### Finding the biaxial strain in the (111) plane at which TaCo2 (cubic Laves) reaches a target volume per atom

Calculations with PBEsol in Quantum ESPRESSO 7.5 are used to determine the biaxial strain in the (111) plane at which the volume per atom of TaCo2 (cubic Laves) equals 12.013 Å³, within a tolerance of 0.020 Å³. Only the settings -1, -0.5, 0, +0.5 and +1 % can be used in the calculations.

At +1 %, the calculation yields 12.336 Å³. It is known that stretching a crystal usually gives it more volume. With the present value too high, the search therefore continues with +0.5 %, and the result is 12.255 Å³.

According to a straight line through the last two points, the target lies at roughly -0.99 %. At -1 %, the nearest available setting, the value is 12.018 Å³. With this value the target of 12.013 Å³ is met within the tolerance, and the search is finished.